This section looks for the thickness of a film with (110) faces at which the mean nearest-neighbour distance of ZnS (zinc blende) comes to 2.2885 Å (to within 0.0030 Å). The calculations use PBEsol in GPAW 26.7.0. Only the settings 3.8, 7.6, 11.4 and 15.2 Å are available for calculation.

The search starts at 3.8 Å. The result there is 2.2385 Å.

With the first run already at an end of the range and its value too low, there was just one direction left to go. Moving that way to 7.6 Å gave 2.2655 Å.

Moving in the same direction, since the last step did not go far enough, we try 11.4 Å and obtain 2.2801 Å.

We are closer but not yet there. A run further on, at 15.2 Å, yields 2.2896 Å.

At 15.2 Å, with 2.2896 Å, the target of 2.2885 Å is met. This took four runs.